Tuning the volume per atom of PdGe (Pnma) by share of Ge replaced by Si

The question is at which share of Ge replaced by Si the volume per atom of PdGe (Pnma) reaches 15.07 Å³, within 0.07 Å³. I answer it with WC calculations in SIESTA 5.4.2. I can run the calculations only at the following settings: 0, 25, 50, 75 and 100 %.

The first run, at 0 %, gives 16.15 Å³. Because the starting setting was already at the edge of the range and its result was too high, the search can only move in one direction. I take 50 % and obtain 15.49 Å³.

A straight line through the last two runs reaches the target at about 82 %. The nearest available setting is 75 %, which gives 15.12 Å³. This is within the tolerance, so I stop here.